**Adjusting the compressive stress along x to obtain a chosen volume per atom for Ti3SiC2 (P6_3/mmc)**

The aim is to find the compressive stress along x at which the volume per atom of Ti3SiC2 (P6_3/mmc) reaches 12.08 Å³, within 0.01 Å³. Calculations with PBE in the unnamed code are used to answer this. Runs can be performed at -2, 0, 1 and 2 GPa, and at no settings in between.

The search begins at −2 GPa, with a result of 12.12 Å³. The opening run sat at one end of the available settings, and the value it produced was too high. The remaining candidates all lie on one side, so 1 GPa comes next. Its result is 12.05 Å³. A straight line through the last two runs reaches the target at about −0.3 GPa. The nearest available setting is 0 GPa, which gives 12.08 Å³. That value is close enough to the target of 12.08 Å³, and no further runs are needed.